Locating a crystal with a given bulk modulus among crystals that contain niobium

For 9 crystals that contain niobium, a bulk modulus of 229 GPa is sought, within 6 GPa. One candidate at a time is calculated, using PET-OMat-S in UPET.

The volume per atom of each candidate is known from earlier calculations. The values are listed below.

| candidate | structure | volume per atom (Å³) |
|---|---|---|
| Ta7NbC2N2 | Pm | 13.783 |
| Hf5NbC3 | P31m | 16.144 |
| Nb2N3 | P-3m1 | 10.682 |
| Ta4Nb3C7 | R-3m | 11.316 |
| Li3NbS4 | P-43m | 28.198 |
| Ta2NbMoC3 | Pm | 12.219 |
| HfNb5B4 | P4/m | 13.101 |
| NbMn | Cmmm | 14.748 |
| NbCoRu | Imma | 14.205 |

It has been found for crystals that contain niobium that, where the volume per atom is larger, the bulk modulus is mostly lower. This guides the search. A first calculation is made for Ta2NbMoC3. It gives 265 GPa. The result is too high. A larger volume per atom is therefore sought. NbCoRu is chosen (14.205 Å³), and it gives 232 GPa. The crystal sought has therefore been found.